In this example we want to find the biaxial strain in the (10-10) plane at which the density of W2C (P-31m) comes to 17.248 g/cm³, within 0.040 g/cm³. We answer this with calculations using PBEsol in VASP. Only -1.2, 0, +1.2 and +2.4 % are available as settings for the runs, and any answer must be chosen from among them.

Our first calculation, at 0 %, yields 16.998 g/cm³.

Since the result so far is too low and since stretching a crystal usually lowers its density, the sensible next step is -1.2 %. Running it gives 17.227 g/cm³. That result is close enough to the target, 17.248 g/cm³, and the search ends after two runs.